At which pressure does the minimum direct gap of AlB2N3 (Fmm2) reach 4.07 eV, within 0.01 eV? This is answered here by calculations with r2SCAN+rVV10 in the unnamed plane-wave code. For reference, the available settings are 0, 1, 2 and 3 GPa, and no others.

Starting at 0 GPa, the calculation gives 4.17 eV. A value above the target at the outermost setting leaves settings on one side only. The next, 1 GPa, yields 4.12 eV. A straight line through the last two runs reaches the target at about 2.0 GPa. The nearest available setting is 2 GPa, which gives 4.07 eV. The value is now close enough to 4.07 eV, and the search ends after three runs.